We want the mean nearest-neighbour distance of AlSb (zinc blende) at 2.6854 Å, within 0.0007 Å. Calculations with PBE in VASP tell us which strain along [110] under uniaxial stress achieves this. We restrict the search to -1.6, -0.8, 0, +0.8 and +1.6 %, since these are the only settings at which a run is possible.

Our first setting is -0.8 %. It gives 2.6918 Å.

The last value is too high, and stretching a crystal usually moves its atoms apart. So we step to -1.6 %, where the calculation returns 2.6853 Å.

That value lies close enough to the target, 2.6854 Å, and we stop after two runs.